This entry searches for the biaxial strain in the (001) plane at which the in-plane stress of SiGeO4 (Cmmm) is -10.8 GPa, allowing 0.9 GPa. PBEsol calculations in GPAW supply the values. For reference, the settings that can be run are -2, -1, +1 and +2 %. Values in between cannot be computed directly.

I start at +2 %, which gives 8.0 GPa. So far the result is too high. It is known that more stretching needs more tensile stress. That points to -1 % as the next setting, and it gives -4.8 GPa. A straight line through the last two runs reaches the target at about -2.4 %. The nearest available setting is -2 %, which gives -10.2 GPa. The result is within the tolerance, so no further runs are needed. The search took three runs in total.